Sought: the strain along [0001] under uniaxial stress that gives GaBO3 (R-3c) a uniaxial stress of 2.77 GPa ± 0.40 GPa. Method: PET-MAD-S 1.6. Program: UPET. Calculations are available only at -1.6, -0.8, +0.8 and +1.6 %.

At -0.8 %, the calculation yields -1.98 GPa. It is known that more stretching needs more tensile stress. As the value so far is too low, the search continued with +1.6 %. The result was 3.96 GPa.

By a linear estimate from the two latest runs, the target lies at about +1.12 %. The run is made at +0.8 %, the nearest possible setting, and gives 2.01 GPa. No available setting reaches 2.77 GPa within the tolerance. The two results that enclose it come from the neighbouring settings +0.8 % and +1.6 %. +0.8 % is the closer one, with 2.01 GPa. Linear interpolation places the target at about +1.11 %.